Using VASP 6.6.1 with PBEsol, several runs were made to find the biaxial strain in the (10-10) plane at which Ta5N6 (P6_3/mcm) has a volume per atom of 11.12 Å³, allowing a difference of 0.03 Å³. Calculations can only be carried out at the following settings: 0, +1.5, +3 and +4.5 %.

The value at 0 %, the first setting tried, is 10.90 Å³.

The current result is too low. From physics it is known that stretching a crystal usually gives it more volume. Following this, the next run used +1.5 % and gave 11.12 Å³. The result is within the tolerance, so the search is complete after two runs.